The target is a minimum direct gap of 2.841 eV for Ba2SrTi3O9 (Cmmm), with a tolerance of 0.005 eV. We vary the biaxial strain in the (001) plane and compute each setting with mBJ in VASP 6.6.1. Before these calculations, we relax the crystal structures with r2SCAN. The setup permits runs at -2, -1, 0, +1 and +2 %. No intermediate or further settings enter the calculation.

We start at 0 % and obtain 2.878 eV. The result exceeds the target. We test +2 % to learn which way the value moves and get 2.806 eV. From a linear estimate through the last two points, the target lies at about +1.0 %. At the nearest setting, +1 %, we find 2.843 eV. With this result inside the tolerance around the target of 2.841 eV, the search concludes after three runs.